### Volume per atom of TaInO4 (P2/c) as a function of strain along [100] under uniaxial stress

At which strain along [100] under uniaxial stress does TaInO4 (P2/c) reach a volume per atom of 12.03 Å³, within 0.01 Å³? This is determined by calculations with PBEsol in VASP 6.6.1. The data set contains runs at -3, -2, -1 and 0 % and at no other settings.

A first calculation at 0 % gives 12.11 Å³. The current value is too high. Since stretching a crystal usually gives it more volume, the next setting is −2 %, which gives 12.06 Å³.

The last two runs, joined by a straight line, give an estimate of −3.2 %. At −3 %, the nearest setting available, the result is 12.03 Å³. This value meets the target within the tolerance, and the search is finished after three runs.